Using GPAW and PBE0@PBE, a series of runs was performed on PtSnS4 (C2/m) to locate the biaxial strain in the (100) plane at which its minimum direct gap equals 2.715 eV within 0.020 eV. Before these calculations, all structures were relaxed with PBE+D3(BJ). Only the following settings can be computed: -2, -1, 0, +1 and +2 %.

The value obtained at 0 %, the starting point, is 2.615 eV. As the value falls short of the target and the direction is not yet known, the next run is placed at −2 %. It gives 2.722 eV. The tolerance is satisfied with this run, which concludes the search after two runs. If the results are interpolated, the exact value of 2.715 eV is expected at about −1.87 %.